Search across 10 films with (001) faces that contain antimony. Target density of states near the Fermi level: 0.130 states/eV per atom ± 0.020 states/eV per atom. Each candidate is run with PBE in VASP. Mean nearest-neighbour distance of the candidates, from earlier calculations:

| candidate | crystal structure | film | mean nearest-neighbour distance (Å) |
|---|---|---|---|
| PdBiSb(001) | P-1 | 19.0 Å | 2.7900 |
| Cu4SbAs(001) | – | 12 Å, As at the surface | 2.5624 |
| YScSb2(001) | – | 12 Å, Y at the surface | 2.9563 |
| YSb(001) | rock salt | 12.4 Å | 3.0600 |
| In2Ni3Sb2(001) | C2/m | 15.4 Å | 2.5894 |
| AlSb2As3(001) | – | 8 Å, Sb at the surface | 2.6083 |
| LaSb(001) | – | 13 Å, La at the surface | 3.2308 |
| Cu2Sb(001) | P4/nmm | 18.5 Å | 2.6139 |
| Ni3Sn2Sb2(001) | C2/m | 10.4 Å | 2.5568 |
| PdSb2(001) | Pa-3 | 9.8 Å | 2.6614 |

Earlier results for films with (001) faces that contain antimony show that a larger mean nearest-neighbour distance mostly comes with a lower density of states near the Fermi level. This guides the choice of candidate.

First candidate: AlSb2As3(001). Density of states near the Fermi level: 0.444 states/eV per atom. The result is above target, so YSb(001), with a larger mean nearest-neighbour distance of 3.0600 Å, is next. It gives 0.121 states/eV per atom. Target met. This crystal ends the search after two runs.